We want the biaxial strain in the (0001) plane at which AlGa2InSe6 (R3) has a density of 5.522 g/cm³, within 0.008 g/cm³. The calculations for this are done with PBEsol in GPAW. We can only run the calculations at the following settings: 0, +0.8, +1.6 and +2.4 %. Values in between are not available.

For a start, we try 0 %, which gives 5.685 g/cm³. The value so far is too high. Since stretching a crystal usually lowers its density, the next run uses +1.6 %, and it gives 5.577 g/cm³.

A linear estimate based on the last two runs points to about +2.41 %. At +2.4 %, the nearest available setting, the result is 5.524 g/cm³. This result is within the tolerance, and we are done after three runs.